We look for the strain along [110] under uniaxial stress that gives BaTiO3 (cubic perovskite) a volume per atom of 12.83 Å³, to within 0.01 Å³. Each run is a rigid-ion Morse calculation in LAMMPS. For this search, the available settings are -3.6, -2.4, -1.2 and 0 %. Values in between cannot be calculated.

The search begins at −1.2 %, with a result of 12.75 Å³. Our value is too low. Because stretching a crystal usually gives it more volume, the search moves toward 0 %. That run gives 12.82 Å³. Close enough. The target of 12.83 Å³ is reached, and the search ends after two runs.